The mean nearest-neighbour distance of Ba3Ti2SnO9 (P4/mmm) should come to 2.1511 Å, within 0.0030 Å. I search over the pressure, with PBE in GPAW 26.7.0. I can only run the calculation at 0, 4, 8 and 16 GPa.

The first run, at 0 GPa, gives 2.1840 Å. The value so far is too high. Since pressure usually brings the atoms closer together, I moved to 4 GPa, which gave 2.1671 Å. Drawing a straight line through the last two results, I expect the target at about 7.8 GPa. At 8 GPa, the nearest setting, the result is 2.1519 Å. This result is within the tolerance, so no further runs are needed.